### Finding the biaxial strain in the (001) plane that gives Ir5Ru3 (Amm2) a chosen density

Our goal is a density of 18.157 g/cm³ for Ir5Ru3 (Amm2), within 0.040 g/cm³, and the setting we can change is the biaxial strain in the (001) plane. We find it by running PET-OMat-S calculations in UPET 0.3.1. The settings available to us are limited to -1.2, 0, +1.2 and +2.4 %, so the search has to stay within these values.

We begin at 0 %. This first run gives 18.429 g/cm³. Let us use what we know from physics. The current value is too high, and stretching a crystal usually lowers its density. That points us toward +1.2 %, and the calculation gives 18.155 g/cm³. This is close enough to the target of 18.157 g/cm³, so the search ends after two runs.